Strain along [0001] under uniaxial stress as a control on the transverse strain of Si7GeSnC7 (P3m1)

The aim here is to find the strain along [0001] under uniaxial stress at which Si7GeSnC7 (P3m1) attains a transverse strain of −0.134 %, to within 0.020 %. The transverse strain is computed with PBEsol in Quantum ESPRESSO. It should be kept in mind that the calculations were restricted to -1, -0.5, +0.5 and +1 %.

Starting at −1 %, the result is 0.229 %. The current value is too high, and the physics offers a clear guide here: a crystal that is stretched in one direction usually shrinks across it. Following this, the search turns to −0.5 %, where the value is 0.093 %. A linear estimate from the last two results places the target near +0.33 %. We therefore run at +0.5 %, the closest available setting, and obtain −0.069 %. A straight line through the last two runs reaches the target at about +0.90 %. The nearest available setting is +1 %, which gives −0.136 %. The value falls within the tolerance, and the search stops here, having used four runs.